### Adjusting pressure to obtain a given maximum zone-centre phonon frequency without LO shift for CsPbI3 (cubic perovskite)

The question taken up next concerns CsPbI3 (cubic perovskite): which pressure gives it a maximum zone-centre phonon frequency without LO shift of 111.35 cm⁻¹, to within 1.00 cm⁻¹? It is settled by calculations with LDA in SIESTA 5.4.2. Calculations are available at 0, 0.5, 1 and 2 GPa and at no other settings.

We begin at 1 GPa, where the calculation yields 117.78 cm⁻¹. This is too high. Since a single run does not show in which direction to move, a second run is made at 2 GPa. It gives 130.96 cm⁻¹.

According to a straight line through the two most recent results, the target lies at about 0.51 GPa. Since the nearest setting available is 0.5 GPa, the next run is made there and gives 110.87 cm⁻¹. The target of 111.35 cm⁻¹ is thereby met within the tolerance, after three runs in all.

Each of the runs discussed so far appears in the table that follows, arranged in order of execution.

| pressure (GPa) | max. phonon at Γ, no LO shift (cm⁻¹) |
|---|---|
| 1 | 117.78 |
| 2 | 130.96 |
| 0.5 | 110.87 |